Which biaxial strain in the (0001) plane gives Mg2SiSnO6 (R3) an electronic permittivity of 3.65, within 0.01? Calculations with PBE in VASP settle this. We pick the answer from -1.5, 0, +1.5 and +3 %, because those are the only settings we can run.

Our first run uses 0 % and returns 3.58. Since the value is too low and one point gives no direction, we add a run at +1.5 %, which yields 3.65. The result falls within the tolerance, and we stop after two runs.